Search over biaxial strain in the (001) plane for a set band gap of In4SeS3 (P1)

The question is which biaxial strain in the (001) plane brings the band gap of In4SeS3 (P1) to 1.72 eV, within 0.02 eV. Calculations with HSE06@PBE in GPAW 26.7.0 answer it. Structure relaxation used a different method: r2SCAN+D3(BJ). The available settings are -1.5, -0.75, 0, +0.75 and +1.5 %. No others can be run.

The first run, at 0 %, gives 1.80 eV. The value is too high, and one run gives no direction. So the next run is at +0.75 %. It gives 1.88 eV. The linear estimate from the last two runs is about −0.75 %. The closest setting on offer is −0.75 %. The result is 1.71 eV. This matches the target within the tolerance. The search ends here.

The runs are collected below. They are listed in the order they were carried out.

```
strain (%)  band gap (eV)
0                    1.80
0.75                 1.88
−0.75                1.71
```